# Searching among crystals of space group P-4m2 for a chosen band gap

The aim is to find which of 14 crystals of space group P-4m2 has a band gap of 0.885 eV, within 0.100 eV. The band gap is calculated for one candidate at a time, with WC in SIESTA. Before these calculations, all structures were relaxed with PBEsol.

The candidates and their known mean atomic masses are listed below.

```
candidate  mean atomic mass (u)
Al3Ga3Ag2                  63.2
ZrTiS4                     44.6
NiAuO2                     71.9
ZrHf3O8                    62.9
AlIn5P6                    65.6
AlIn5As6                   87.6
Al3Ga3Cd2                  64.4
Si3Ge                      39.2
HfVO4                      48.9
Y2MnCoPb2                 117.7
HfSnO4                     60.2
AlIn5Sb6                  111.0
ZrTiO4                     33.8
LuNbO4                     55.3
```

For crystals of space group P-4m2, earlier results link mean atomic mass and band gap. Those with a higher mean atomic mass mostly have a smaller band gap. This relation guides the choice. The search starts with Al3Ga3Cd2, which gives 0.000 eV. Since the result is too low, HfVO4 is chosen next for its lower mean atomic mass of 48.9 u. It yields 0.000 eV. A result that is too low calls for a lower mean atomic mass. The candidate ZrTiO4 has 33.8 u. It yields 2.382 eV. A straight line through the last two results puts the target at a mean atomic mass of about 43.3 u. Of the crystals left, ZrTiS4 comes nearest (44.6 u) and gives 0.161 eV. Line through the last two results: mean atomic mass ≈ 41.1 u. Nearest candidate left is Si3Ge at 39.2 u. It gives 0.253 eV. The search ended after five runs without a match. The results so far and the rule that guided the search place the wanted crystal at a mean atomic mass between 33.8 u and 39.2 u. None of the untried candidates has a mean atomic mass in that interval. The closest result was that of Si3Ge, at 0.253 eV.